Which crystal should we pick? The candidates are 11 crystals of four elements. The goal is a mean nearest-neighbour distance of 1.942 Å, within 0.030 Å. We compute the mean nearest-neighbour distance of each candidate separately, with PBEsol in the unnamed code. The mean atomic mass needs no new calculation. Here are the known values for all candidates.

| candidate | mean atomic mass (u) |
|---|---|
| Mg3Zn2CuO6 (P3m1) | 30.3 |
| CdCu2SnO4 (P-31m) | 52.8 |
| LuScTa2O8 (Cm) | 59.2 |
| Zr3HfSi2C2 (Pm) | 66.5 |
| AlGa2Ag3Se6 (C2) | 80.3 |
| Ba2LuCu3O6 (P4/mmm) | 61.4 |
| In6Sb3As2P (Pm) | 102.9 |
| Ta2CrRuN2 (P4mm) | 90.5 |
| Zn2GaCuTe4 (I-42m) | 96.8 |
| BaSrMg4Sb4 (P2/m) | 80.9 |
| CoNiPtRu (P4mm) | 103.4 |

Among crystals of four elements, a higher mean atomic mass mostly goes with a larger mean nearest-neighbour distance. This guides our choice. We begin with Zr3HfSi2C2. Its calculated mean nearest-neighbour distance is 2.342 Å. Above the target, so the next candidate should have a lower mean atomic mass. Mg3Zn2CuO6, at 30.3 u, gives 1.962 Å. This crystal is the one we were looking for.